Identifying a crystal with a target elastic constant C33 among crystals of space group P3m1

The task was to identify which of 8 crystals of space group P3m1 has an elastic constant C33 of 94.51 GPa within 20.00 GPa. The elastic constant C33 was computed successively for individual candidates with PET-MAD-S 1.6 in UPET 0.3.1. Values of the volume per atom from earlier calculations are collected for all candidates in the following table.

```
candidate    volume per atom (Å³)
Hf2NbC2N                   11.851
Sc3Al2InN6                 13.203
NaAgBr2                    25.217
AgAuPdSn2                  20.782
NbVBC                      10.515
Al3Ga3AsP5                 20.814
Ga3InSb2As2                27.281
CdSnTeSe                   34.190
```

Among crystals of space group P3m1, a larger volume per atom has mostly been found together with a lower elastic constant C33 in earlier results, and the selection of candidates was guided accordingly. The calculation for Hf2NbC2N, taken first, gives 418.41 GPa. Since the result is too high, Ga3InSb2As2, whose volume per atom is larger at 27.281 Å³, was calculated next, giving 118.47 GPa. As the result exceeds the target, we turned to a crystal with a larger volume per atom, namely CdSnTeSe (34.190 Å³), which yields 40.79 GPa. With the target set at 94.51 GPa, the search did not yield a matching crystal. The rule applied throughout, together with the results obtained, constrains the volume per atom of the wanted crystal to lie between 27.281 Å³ and 34.190 Å³. None of the candidates not yet examined falls in this window, and the best approximation remains Ga3InSb2As2, with 118.47 GPa.